Calculations with r2SCAN, run in the unnamed code, are used to locate the thickness of a film with (101) faces at which the minimum direct gap of ZrO2 (P4_2/nmc) comes to 4.296 eV, with a tolerance of 0.002 eV. Calculations are available at 5.9, 8.8, 11.8 and 14.7 Å and at no other settings.

A first calculation is made at 8.8 Å and returns 4.329 eV. The value exceeds the target, but one run alone does not reveal which way the setting should change. A second run at 5.9 Å gives 4.448 eV. Having gone in the wrong direction, the search continues on the opposite side at 11.8 Å, where the result is 4.301 eV. Since the value moved towards the target without getting there, 14.7 Å, further in the same direction, is tried next and gives 4.295 eV. Here the result agrees with the target of 4.296 eV to within the tolerance, and the search closes after four runs.